# Pressure and the band gap of ZrO2 (P4_2/nmc)

The aim of this series of runs is to find the pressure at which the band gap of ZrO2 (P4_2/nmc) reaches 3.802 eV, within 0.005 eV. Each run is a WC calculation in GPAW. Structural relaxation was done in a separate, earlier step with r2SCAN, and the values here were computed on the resulting structures. Calculations in this data set can be run only at 0, 5, 10, 15 and 20 GPa, and no intermediate settings are available.

The initial run is made at 0 GPa and gives 3.838 eV. The search began at one end of the settings, where the result turned out too high. Only one direction was left open after that, and the following run, at 5 GPa, gave 3.837 eV. That step moved toward the target without reaching it. Going further in the same direction, the run at 10 GPa gives 3.800 eV. The result falls within the tolerance around the target 3.802 eV, which ended the search after three runs.